At which strain along [100] under uniaxial stress does the volume per atom of Ta5NbN6 (Cm) reach 11.39 Å³, within 0.01 Å³? We answer this with calculations using PBEsol in the unnamed code. For this question, the set of allowed settings is fixed: 0, +1, +2 and +3 %.

We start at 0 %. The result is 11.22 Å³. At this point the result is too low. It is known that stretching a crystal usually gives it more volume. Applying this, the next setting is +2 %, and the run gives 11.33 Å³. The linear estimate from the last two runs is about +3.1 %. At +3 %, the nearest available setting, the result is 11.39 Å³. This is within the tolerance, so the search ends.